Finding the biaxial strain in the (100) plane for a target minimum direct gap in PbTiO3 (P4mm)

This search concerns PbTiO3 (P4mm) and its minimum direct gap. The target is 2.250 eV, with a tolerance of 0.010 eV. The setting to vary is the biaxial strain in the (100) plane, and the runs use PBEsol in VASP. We can run calculations at the following settings only: -1.5, -0.75, 0, +0.75 and +1.5 %.

A first calculation at −1.5 % yields 2.062 eV.

The first run was made at a setting at one end of the range, and its value was too low, so only settings on one side remain. The next run therefore uses 0 %, which gives 2.182 eV.

A straight line through the last two runs reaches the target at about +0.85 %. The nearest available setting is +0.75 %. It gives 2.247 eV.

The result falls inside the tolerance. The search is complete.